The target is a uniaxial stress of −8.345 GPa for Ni2AgSn (Heusler), within 0.700 GPa. To find the strain along [111] under uniaxial stress that gives it, runs with LDA in CP2K were made. For this search, the permitted settings are -3, -1.5, +1.5 and +3 % and no others.

With the first setting, +1.5 %, the value is 2.892 GPa. It is known that more stretching needs more tensile stress. As the current value is too high, the next setting is −3 %, and it gives −8.090 GPa. With this, the search is complete after two runs.